Target: an electron affinity of 2.77 eV ± 0.01 eV for MgO (rock salt). Runs with PBE+D3(BJ) in Quantum ESPRESSO vary the thickness of a film with (110) faces until the target is met. Structure relaxation precedes these calculations and uses PBE. Runs are possible only at 6, 7.5, 9 and 10.5 Å.

The first try uses 9 Å and yields 2.64 eV.

The value lies below the target, and a single point gives no direction. We therefore try 6 Å and get 2.77 eV.

This meets the target of 2.77 eV within the tolerance, and the search stops.